Among 10 films with (100) faces that contain silicon, we look for one with a work function of 4.394 eV, to within 0.040 eV. Candidates are calculated one after another with PBEsol in VASP. The table gives the mean nearest-neighbour distance of the candidates, taken from earlier calculations.

```json
[
  {"candidate": "TiTaSi4(100)", "crystal structure": "C2/m", "film": "13.6 Å", "mean nearest-neighbour distance (Å)": 2.522},
  {"candidate": "CeIr2Si2(100)", "crystal structure": "I4/mmm", "film": "8.1 Å", "mean nearest-neighbour distance (Å)": 2.492},
  {"candidate": "ZrPtSi2(100)", "crystal structure": "Pmn2_1", "film": "4.1 Å", "mean nearest-neighbour distance (Å)": 2.500},
  {"candidate": "BaSr2Si3(100)", "crystal structure": "–", "film": "7 Å, Sr at the surface", "mean nearest-neighbour distance (Å)": 2.845},
  {"candidate": "Pt4Si2GeSn(100)", "crystal structure": "–", "film": "7 Å, Sn at the surface", "mean nearest-neighbour distance (Å)": 2.429},
  {"candidate": "NdRh2Si2(100)", "crystal structure": "I4/mmm", "film": "6.1 Å", "mean nearest-neighbour distance (Å)": 2.498},
  {"candidate": "ZrFe2Si2(100)", "crystal structure": "I4/mmm", "film": "7.6 Å", "mean nearest-neighbour distance (Å)": 2.344},
  {"candidate": "LaNi2Si2(100)", "crystal structure": "–", "film": "8 Å, La at the surface", "mean nearest-neighbour distance (Å)": 2.402},
  {"candidate": "PtSi(100)", "crystal structure": "–", "film": "8 Å, Si at the surface", "mean nearest-neighbour distance (Å)": 2.385},
  {"candidate": "CoNiSi4(100)", "crystal structure": "Pmmn", "film": "3.8 Å", "mean nearest-neighbour distance (Å)": 2.282}
]
```

The choice is guided by earlier results for films with (100) faces that contain silicon: in these, a larger mean nearest-neighbour distance mostly comes with a smaller work function.

1. BaSr2Si3(100) is calculated first and gives 3.396 eV.
2. To raise the result, TiTaSi4(100) is taken next, with a smaller mean nearest-neighbour distance of 2.522 Å. It gives 4.385 eV.

The tolerance is met, and the search ends with this crystal.